**Tuning the lattice parameter a of Co3NiSi4 (R3) through the pressure**

To find the pressure that gives Co3NiSi4 (R3) a lattice parameter a of 6.3287 Å (within 0.0060 Å), I ran tblite with GFN1-xTB at several settings. The calculations can only be done at 0, 4, 8 and 12 GPa, so those are the values to pick from.

I began with a run at 12 GPa. It came out at 6.2565 Å. We are too low at this point. It is known that pressure usually shortens the lattice parameters. That points to 8 GPa, which gives 6.2895 Å. Drawing a straight line through the last two points gives about 3.2 GPa. The closest I could run was 4 GPa, which gave 6.3259 Å. This lies within the tolerance of the target. The search took three runs.